### Screening crystals that contain sulfur for a given density

Question: which of 9 crystals that contain sulfur reaches a density of 4.5 g/cm³, within 0.1 g/cm³? I compute candidates one by one using PBEsol in SIESTA.

Below, I list the known mean atomic mass of every candidate.

```
candidate,structure,mean atomic mass (u)
CdHg3TeS3,P3m1,117.2
TaSnS2,P6_3/mmc,90.9
BaNiS2,P4/nmm,65.0
Ba2TiVS6,P-3m1,56.6
YTlS2,R-3m,89.4
Cd2SnS3,P-3m1,73.3
ZrS2,I4_1/amd,51.8
NaInS2,R-3m,50.5
Sc3CuTe2S3,P-62m,61.1
```

Earlier results for crystals that contain sulfur show that those with a higher mean atomic mass mostly have a higher density. I use this to guide the choice.

The search begins with BaNiS2, with a density of 5.2 g/cm³.

Too high. I pick Ba2TiVS6, with a lower mean atomic mass of 56.6 u, and get 4.4 g/cm³.

This crystal fits the requirement. Search complete.